The aim was to find, among 16 crystals of two elements, a crystal with a density of 6.942 g/cm³ within 0.300 g/cm³. Calculations used PET-MAD-S 1.6 in UPET 0.3.1, one candidate after another.

Below, the candidates are listed with their known mean atomic mass.

\begin{tabular}{lrr}
\hline
candidate & structure & mean atomic mass (u) \\
\hline
In2Se3 & C2/m & 93.3 \\
Cu2Ru & CdI2 type & 76.1 \\
MgSc2 & P6\_3/mmc & 38.1 \\
CsH & CsCl type & 67.0 \\
VCr & CsCl type & 51.5 \\
ZrRu & CsCl type & 96.1 \\
RuP4 & P-1 & 45.0 \\
SrTl & CsCl type & 146.0 \\
Ta3As5 & Pmmm & 114.7 \\
W3Mo & Ama2 & 161.9 \\
Ru2Mo & cubic Laves & 99.4 \\
Al3Ga2 & C2/m & 44.1 \\
CaCl2 & Pnma & 37.0 \\
AlMo3 & Pm-3n & 78.7 \\
AgS & zinc blende & 70.0 \\
CdSe & NiAs type & 95.7 \\
\hline
\end{tabular}

The choice of candidates followed a trend from earlier results for crystals of two elements. In these, the mean atomic mass and the density mostly rise together. The first calculation, for In2Se3, gives 5.648 g/cm³. To raise the result, we chose Ru2Mo, whose mean atomic mass is higher (99.4 u). This gives 11.163 g/cm³. The value is too high. The next candidate, CdSe, has a lower mean atomic mass of 95.7 u and gives 6.855 g/cm³. The result is within the tolerance, so the search ends with this crystal after three runs.